Sought is the pressure at which TaSi5Ge6 (P-4m2) has a lattice parameter a of 3.892 Å (within 0.005 Å). Calculations with GFN1-xTB in tblite 0.8.0 are used for this. The runs are restricted to 0, 2, 4 and 6 GPa.

First, 0 GPa is tried. This gives 3.929 Å. It is known that pressure usually shortens the lattice parameters. With the current value too high, the search was therefore moved to 4 GPa, which gave 3.854 Å.

The linear estimate from the last two runs is about 2.0 GPa. At 2 GPa, the closest setting available, 3.890 Å is obtained. The target of 3.892 Å is reached within the tolerance. No further settings were tried.